Search over biaxial strain in the (100) plane for the density of Si (Cmcm)

Goal: find the biaxial strain in the (100) plane at which the density of Si (Cmcm) reaches 2.07 g/cm³, within 0.01 g/cm³. Calculated with PBE in CP2K. We can compute at -3, -1.5, 0, +1.5 and +3 % and at no other settings.

First calculation at 0 % gives 2.12 g/cm³. The result is too high. From physics, stretching a crystal usually lowers its density. So the search goes to +3 %. It gives 2.02 g/cm³. By a straight line through the last two points, the target lies at about +1.5 %. The run at +1.5 %, the closest setting available, gives 2.07 g/cm³. This meets the target of 2.07 g/cm³. Done after three runs.